## On locating a prescribed surface energy among films that contain silver

It is asked which of 9 films that contain silver has a surface energy of 0.425 J/m², within 0.030 J/m². The surface energy is calculated with MACE-MPA-0+D3(BJ) in MACE 0.3.16 for one candidate at a time. The mean nearest-neighbour distance of each candidate is known from earlier calculations and is listed in the table below.

| candidate | crystal structure | film | mean nearest-neighbour distance (Å) |
|---|---|---|---|
| AgCl(001) | rock salt | 13.6 Å | 2.749 |
| Ag2O(111) | Pn-3m | 10.9 Å | 2.078 |
| AgP2(001) | P2_1/c | 10.7 Å | 2.258 |
| AgBiS2(11-20) | R-3m | 4.0 Å | 2.541 |
| NaSc2AgO4(010) | C2/m | 8.0 Å | 2.075 |
| LaAgO2(11-20) | P6_3/mmc | 7.7 Å | 2.119 |
| Ag2Se(100) | P2_12_12_1 | 9.0 Å | 2.581 |
| CdAg2SiTe4(100) | I-42m | 6.3 Å | 2.618 |
| RhAgO2(10-10) | P6_3/mmc | 5.3 Å | 2.023 |

The selection makes use of the observation, from earlier results for films that contain silver, that a larger mean nearest-neighbour distance is mostly accompanied by a lower surface energy.

The search begins with LaAgO2(11-20), and its surface energy is found to be 0.947 J/m². Since the value exceeds the target, a candidate with a larger mean nearest-neighbour distance is chosen, namely AgBiS2(11-20) (2.541 Å). The calculation yields 0.521 J/m². A linear estimate from the last two results puts the target at a mean nearest-neighbour distance of about 2.636 Å. The closest remaining candidate is CdAg2SiTe4(100) (2.618 Å), for which 0.418 J/m² is obtained. The target of 0.425 J/m² is met within the tolerance, and the search among the crystals ends here.